The goal is the shear strain between [1-100] and [11-20] that brings the mean nearest-neighbour distance of In2O3 (R-3c) to 2.1171 Å, with a tolerance of 0.0008 Å. The runs use r2SCAN in VASP. Only the settings 0, +2.25, +4.5 and +6.75 % are available for runs.

We start at 0 % and obtain 2.1336 Å.

An extreme setting gives the first value, and that value is too high. The search therefore continues on the one remaining side with +4.5 %, which returns 2.1221 Å.

A straight line through the two latest results meets the target near +6.5 %, so the next run uses +6.75 % and returns 2.1167 Å.

This lies within the tolerance of the target, so the search ends here.